There are 14 crystals that contain germanium to choose from, and the one wanted has a band gap of 2.981 eV, to within 0.100 eV. Its band gap is found by calculations with PBE+D3 in CP2K, done for one candidate after another. A separate method, r2SCAN, was used to relax the crystal structures before these calculations were made.

Each candidate's mean atomic mass is known in advance and appears in the table below.

| candidate | structure | mean atomic mass (u) |
|---|---|---|
| Ge3N4 | I-43d | 39.13 |
| CdGe2SnO7 | C2 | 44.40 |
| In2Ge2O7 | Fd-3m | 44.26 |
| Ge3N4 | P31c | 39.13 |
| Zn2Ge2AsP3 | C2 | 55.48 |
| SiGeO4 | P2_1 | 27.45 |
| Zn3Ag3Ge2 | Pmm2 | 83.13 |
| Ge3N4 | Fd-3m | 39.13 |
| CdSiGeSnO7 | P1 | 40.35 |
| Ge3N4 | P6_3/m | 39.13 |
| MgGeO3 | R32 | 28.99 |
| Si2GeSn | R3m | 61.88 |
| Zn2GeSnN4 | Pc | 47.27 |
| Zn4SiGeSn2N8 | P1 | 44.48 |

Among crystals that contain germanium, the band gap has mostly been found to decrease as the mean atomic mass becomes higher in earlier results, so this helped decide which candidate to try next.

1. The search starts with Zn4SiGeSn2N8, which gives 1.427 eV.
2. The value is too low. The next choice is therefore MgGeO3, which has a lower mean atomic mass of 28.99 u, and its result is 3.006 eV.

Since this lies within the tolerance, this crystal is the one being searched for.